The aim of this part of the work was to locate the strain along [0001] under uniaxial stress for which the minimum direct gap of AlGaIn2O6 (P-6m2) equals 2.196 eV within a tolerance of 0.005 eV. The calculations were carried out with PBE+D3 in GPAW 26.7.0. The crystal structures used in these calculations had been relaxed beforehand with PBEsol. Since runs are possible only at 0, +0.8, +1.6 and +2.4 %, the answer is restricted to these values.

At +1.6 %, the initial run gives 2.132 eV.

Being too low, this result called for a second run to establish the direction of change. At +2.4 %, we obtain 2.100 eV.

A straight line through the last two results reaches the target at about 0.00 %. The nearest available setting is 0 %, which gives 2.195 eV.

This is close enough to the target of 2.196 eV to fall within the tolerance, which ended the search.